# Target mean nearest-neighbour distance for AlN (zinc blende): search over thickness of a film with (110) faces

For AlN (zinc blende), the thickness of a film with (110) faces is varied until the mean nearest-neighbour distance comes to 1.8458 Å within 0.0020 Å. Runs use VASP 6.6.1 with PBEsol. Only the settings 4.6, 9.3, 13.9 and 18.6 Å are available for runs.

The first run, at 4.6 Å, gives 1.8233 Å. The first run used an end of the available range and gave a value below the target. Only settings on one side remain, so 9.3 Å is run next. It gives 1.8469 Å. This is within the tolerance, so the search ends.